The task is to find which of 10 films that contain arsenic has an electron affinity of 4.064 eV, within 0.030 eV. The electron affinity is calculated with PBEsol in GPAW 26.7.0, one candidate at a time. The crystal structures had been relaxed beforehand with another method, PBE.

The table below lists the band gap of each candidate, as known from earlier calculations.

| candidate | crystal structure | film | band gap (eV) |
|---|---|---|---|
| AlGa3AsP3(010) | Cm | 7.9 Å | 1.252 |
| GaInAs2(11-20) | P3m1 | 8.4 Å | 1.109 |
| GaIn2Sb2As(010) | Cm | 9.0 Å | 0.853 |
| AlIn2AsP2(11-20) | P3m1 | 8.3 Å | 1.347 |
| Ga6AsP5(100) | C2 | 17.6 Å | 0.981 |
| Al5Sb2As3(110) | – | 10 Å, Sb at the surface | 0.225 |
| AlIn2As3(010) | Cc | 6.4 Å | 0.450 |
| Al3Ga2As3P2(100) | Imm2 | 8.0 Å | 1.203 |
| GaInBiAs(11-20) | R3m | 6.7 Å | 0.237 |
| Al4GaAs5(100) | Imm2 | 4.1 Å | 1.871 |

In earlier results for films that contain arsenic, the crystals whose band gap is larger mostly have an electron affinity that is smaller. This trend guides the choice.

We begin with Al4GaAs5(100) and obtain 3.725 eV. The value falls short, so we pick AlGa3AsP3(010), whose band gap is smaller at 1.252 eV. It yields 4.092 eV. This crystal satisfies the search, which ends here after two runs.